**Search among films with (010) faces for a wanted minimum direct gap**

This search went through 9 films with (010) faces to find one with a minimum direct gap of 3.821 eV, within 0.080 eV, with the minimum direct gap obtained for each candidate in turn from PBE calculations in VASP. The table below gives the mean nearest-neighbour distance for each candidate, taken from calculations made earlier.

```
candidate       crystal structure    film  mean nearest-neighbour distance (Å)
Ag2Te(010)                 P2_1/c   4.5 Å                               2.7328
Mg2CdO3(010)                 Immm   9.0 Å                               2.1588
AlGa3AsP3(010)                 Cm   5.9 Å                               2.3746
HfTiS4(010)                    Pc  18.6 Å                               2.4132
La2LuYO6(010)                  Cm   5.7 Å                               2.1888
Zn2SeS(010)                Pmc2_1  13.7 Å                               2.3760
SnPb2SeS2(010)                 Cm   6.4 Å                               2.6622
PbCO3(010)                   Pnma   5.2 Å                               1.5131
ScAlN2(010)                    Cm  15.2 Å                               1.9253
```

The choice of the next candidate followed earlier results for films with (010) faces, in which a larger mean nearest-neighbour distance was mostly accompanied by a smaller minimum direct gap. The search began with SnPb2SeS2(010). Its minimum direct gap was calculated as 0.871 eV. The value fell short of the target, so the search turned to a crystal with a smaller mean nearest-neighbour distance, ScAlN2(010) at 1.9253 Å. The result was 2.549 eV. Because the last result was too low, PbCO3(010), with a smaller mean nearest-neighbour distance of 1.5131 Å, was calculated next and gave 3.798 eV. The search ended with PbCO3(010), whose result of 3.798 eV met the target. It had taken three runs.